Using MACE-MPA-0 in MACE, we look for the biaxial strain in the (11-20) plane at which AlGaO3 (R3m) reaches a mean nearest-neighbour distance of 1.914 Å, allowing a deviation of 0.001 Å. We cannot choose the setting freely, because runs are possible only at -1.6, -0.8, 0, +0.8 and +1.6 %.

A first calculation at 0 % yields 1.904 Å. As stretching a crystal usually moves its atoms apart, and the present value is too low, the search moves towards +1.6 %. With this setting we obtain 1.916 Å. The runs at 0 % and +1.6 % fall on either side of the target, so we try +0.8 % between them. This yields 1.910 Å. No setting meets the tolerance. The target of 1.914 Å falls between the results for the neighbouring settings +0.8 % and +1.6 %, and there is no setting between these two to try. Of the two, +1.6 % comes closer, giving 1.916 Å. Interpolating linearly, we would expect the target near +1.33 %.